Cr2WMoN4 (Pmm2): setting the in-plane stress by varying the biaxial strain in the (001) plane

At which biaxial strain in the (001) plane does the in-plane stress of Cr2WMoN4 (Pmm2) come to -4.802 GPa, within 0.900 GPa? This was determined from SevenNet-0 calculations in SevenNet 0.13.0. Apart from -1.5, -0.75, +0.75 and +1.5 %, no settings are accessible to the runs.

A first calculation was made at +1.5 %, giving 9.143 GPa. The value so far is too high. Since more stretching needs more tensile stress, the next run uses +0.75 %, which gives 4.725 GPa. A linear estimate from the last two runs puts the target at about -0.87 %. The closest setting available, -0.75 %, was used and gives -4.909 GPa. This falls within the tolerance, so the search is complete after three runs.